Choosing the strain along [010] under uniaxial stress that gives CsRbAg4I6 (Amm2) a wanted minimum direct gap

Here the task is to find which strain along [010] under uniaxial stress gives CsRbAg4I6 (Amm2) a minimum direct gap of 2.188 eV, within 0.006 eV, and PBEsol calculations in VASP do the work. What we have to work with is a fixed set of settings, namely -2.4, -1.2, 0, +1.2 and +2.4 %.

Beginning at 0 %, the result is 2.158 eV. Too low, but one run alone doesn't show the direction, so we try +2.4 % next and get 2.216 eV.

The linear estimate from the last two runs is about +1.2 %. We take +1.2 %, as close as we can get, which gives 2.189 eV. That is close enough, and with three runs made the search is finished.

Here are all of those runs again, listed in the order we did them.

```
strain (%)	minimum direct gap (eV)
0	2.158
2.4	2.216
1.2	2.189
```